The question is at which biaxial strain in the (0001) plane the minimum direct gap of BN (P6_3/mmc) reaches 3.21 eV, within 0.01 eV, and LDA calculations in Elk are used to find it. The geometries used here come from an earlier relaxation with rVV10. The calculations can only be done at 0, +1.2, +2.4 and +3.6 %, not at values in between.

At 0 %, the first result is 3.48 eV. The first run used the setting at the very end of the range, and its result was too high, so the search continued with the settings on the only side left, beginning with +1.2 %. It gave 3.39 eV. A linear estimate from the last two results points to roughly +3.6 %. Running at +3.6 %, the nearest setting to that, gives 3.21 eV. That is within the tolerance of the target, so the search stops here.